The question is which of 9 films that contain tungsten has a surface energy of 1.82 J/m², within 0.10 J/m². The surface energy is calculated for one candidate at a time with r2SCAN in the unnamed plane-wave code.

Values of mean nearest-neighbour distance, known for each candidate from previous calculations, are summarised in the following table.

| candidate | crystal structure | film | mean nearest-neighbour distance (Å) |
|---|---|---|---|
| Pt3W(100) | I4/mmm | 7.8 Å | 2.63 |
| WMoN2(10-10) | P-3m1 | 4.9 Å | 2.08 |
| TiAl2W3C2(11-20) | P3m1 | 7.5 Å | 2.21 |
| WMoSi3Ge(010) | Amm2 | 6.8 Å | 2.54 |
| NiWO4(010) | P2/c | 16.9 Å | 1.85 |
| TaW(100) | Cmmm | 9.6 Å | 2.70 |
| Ta2WCN2(010) | Amm2 | 4.4 Å | 2.11 |
| Ta4W(100) | I4/m | 7.3 Å | 2.71 |
| WSiO4(110) | I4_1md | 6.5 Å | 1.71 |

Earlier results for films that contain tungsten show that those with a larger mean nearest-neighbour distance mostly have a higher surface energy. This was used to guide the choice of candidates.

1. First, Ta2WCN2(010) is tried, giving 3.60 J/m².
2. Since the value is too high, a smaller mean nearest-neighbour distance is looked for. NiWO4(010) (1.85 Å) is chosen and gives 1.11 J/m².
3. With the result below the target, WMoN2(10-10) is calculated next, as its mean nearest-neighbour distance of 2.08 Å is larger. This yields 1.84 J/m².

This crystal matches the target of 1.82 J/m² within the tolerance and is taken as the result of the search.